Which of the crystals that contain hydrogen has the band gap we want

Out of 10 crystals that contain hydrogen, which one has a band gap of 6.029 eV, within 0.200 eV? We calculate band gap one candidate at a time with PBE+D3(BJ) in CP2K 2026.2.

From earlier calculations we already know the volume per atom for every candidate. The table lists them.

| candidate | volume per atom (Å³) |
|---|---|
| CdH2O2 (P-3m1) | 10.09 |
| AuBiH4O4 (P2/m) | 11.72 |
| Sr4H7F (P-43m) | 16.41 |
| SrHF (half-Heusler) | 16.46 |
| Ba5Ge3H (I4/mcm) | 33.70 |
| LiPH2O2 (C2/m) | 12.10 |
| CaHF (half-Heusler) | 13.31 |
| AlHO2 (Pnnm) | 6.97 |
| NaMgHBr2 (P2/m) | 20.88 |
| Ca5Ge3H (I4/mcm) | 23.80 |

In crystals that contain hydrogen, the trend from earlier results is that the band gap is mostly smaller where the volume per atom is larger. We'll let that guide the choice. Starting with Sr4H7F, the result is 1.545 eV. Since the result is below the target, we pick AlHO2 with its smaller volume per atom of 6.97 Å³. That gives 6.142 eV. That's within the tolerance of the target, so we have found our crystal.